A mean nearest-neighbour distance to order: picking from crystals of space group R3

To find which of 12 crystals of space group R3 reaches a mean nearest-neighbour distance of 1.870 Å, to within 0.020 Å, the candidates go through PBEsol calculations in VASP 6.6.1 one at a time. For each candidate, the table below gives its mean atomic mass, which is known beforehand.

| candidate | mean atomic mass (u) |
|---|---|
| Zn2GePbO6 | 50.66 |
| Fe2RuBiO6 | 51.77 |
| Sc2FeRuO6 | 34.28 |
| LiNb2AgO6 | 39.66 |
| BaNbFe2O6 | 43.79 |
| KLiTaNbO6 | 41.59 |
| ZnCdSiGeO6 | 37.45 |
| AlFe3O6 | 29.05 |
| TiWH2O6 | 32.97 |
| Ti2MnFeO6 | 30.25 |
| Al2GaInS6 | 43.09 |
| Sc2GaInSe6 | 74.83 |

Earlier results for crystals of space group R3 show that those with a higher mean atomic mass mostly have a larger mean nearest-neighbour distance. This guides the choice of the next candidate.

First up is LiNb2AgO6, which gives 1.961 Å.

The value is above the target, so the next choice is Sc2FeRuO6, with a lower mean atomic mass of 34.28 u, and it gives 1.999 Å.

Contrary to the rule of thumb, Sc2FeRuO6 lands further from the target, a sign that mean atomic mass alone does not decide the outcome. We go on. Since the result is too high, the search turns to AlFe3O6, whose mean atomic mass is lower at 29.05 u. Its result is 1.890 Å.

This crystal meets the target, and the search stops here.